# Tuning the lattice parameter a of MgAl2C2 (P-3m1) by pressure

Calculations with PET-OMat-S in UPET were used to determine the pressure for which MgAl2C2 (P-3m1) reaches a lattice parameter a of 3.367 Å, within 0.002 Å. The available runs are restricted to 0, 2, 4 and 8 GPa, and intermediate settings were not computed.

Starting at 0 GPa, we obtain 3.392 Å. So far the result is too high. Because pressure usually shortens the lattice parameters, the search continued with 2 GPa and obtained 3.379 Å.

A straight line through the last two runs reaches the target at about 3.8 GPa. The nearest available setting is 4 GPa, which gives 3.366 Å. The result falls within the tolerance, so no further runs are needed. In total the search took three runs.